Formation energy as a selection criterion for crystals of four elements

A formation energy of -0.7385 eV/atom, within 0.0700 eV/atom, is the target of this search among 11 crystals of four elements. For each candidate, the formation energy is obtained from a separate PBEsol calculation in Quantum ESPRESSO 7.5.

The candidates are listed below together with their mean atomic mass, which is known beforehand.

```
candidate   structure  mean atomic mass (u)
CuAuIBr          Pmm2                   117
ScZnInO4          R3m                    41
SrZr2PbO6      P4/mmm                    57
Zr4Al2CO        P-31m                    56
Zr2TiPb3O9         Pm                    66
MnAsPO6          P312                    29
LaPb2BiO6         R-3                    86
Bi4BrNO4         C2/m                    99
YSc3GaN5          R3m                    36
Cs2SiI3Cl3        R3m                    87
HfRhSiP        P4/nmm                    85
```

Candidates are selected using a trend found in earlier results for crystals of four elements: those with a higher mean atomic mass mostly have a higher formation energy.

The first candidate is HfRhSiP, for which a formation energy of -0.8565 eV/atom is obtained. The last result falls short of the target. A candidate with a higher mean atomic mass is therefore calculated: Cs2SiI3Cl3 (87 u), which yields -1.3385 eV/atom. Contrary to expectation, Cs2SiI3Cl3 gives a value further from the target. This indicates that the mean atomic mass is not all that counts, and further candidates are considered. A higher mean atomic mass is sought in the next candidate because the last result lies below the target. This leads to Bi4BrNO4, with 99 u, which gives -0.7613 eV/atom. Since -0.7613 eV/atom, obtained for Bi4BrNO4, is within the accepted tolerance, Bi4BrNO4 is taken as the result of the search.